## A screen of crystals that contain oxygen by elastic constant C44

The aim is to find, among 17 crystals that contain oxygen, a crystal whose elastic constant C44 is 134.1 GPa to within 5.0 GPa. Candidates were calculated one after another using PBEsol in GPAW. The following table lists the volume per atom of each candidate, taken from earlier calculations.

```
candidate                  volume per atom (Å³)
ZrPbSeO2 (P4/mmm)                          18.5
BaTiO3 (R3m)                               12.8
Ba3GeO (Pm-3m)                             30.4
LuScAl2O6 (P-3m1)                          10.8
BaSiO3 (cubic perovskite)                  10.9
BaTeO4 (I4_1/a)                            16.7
CaAlAsO (P6_3mc)                           18.4
Sr2TiPbO6 (P4/mmm)                         13.4
SnO2 (P4_2/mnm)                            12.1
Al2Si2O7 (Fd-3m)                            8.4
SnO2 (Pa-3)                                11.1
CaCuO2 (P4/mmm)                            11.6
NaTaO3 (cubic perovskite)                  12.3
HgO (rock salt)                            14.2
ZrSeO (P4/nmm)                             14.6
KAlO2 (Fd-3m)                              16.3
YAlO3 (cubic perovskite)                   10.0
```

Among crystals that contain oxygen, a larger volume per atom has in earlier results mostly gone together with a lower elastic constant C44, and the search makes use of this. Starting with YAlO3, the result is 148.6 GPa. As the result exceeds the target, the search moves to a larger volume per atom. The next candidate, CaCuO2 (11.6 Å³), yields 37.8 GPa. The last two results define a straight line. It reaches the target at a volume per atom of about 10.2 Å³. Among those left, LuScAl2O6 is closest, at 10.8 Å³, and gives 133.8 GPa. This is the crystal that was looked for, and the search concludes after three runs.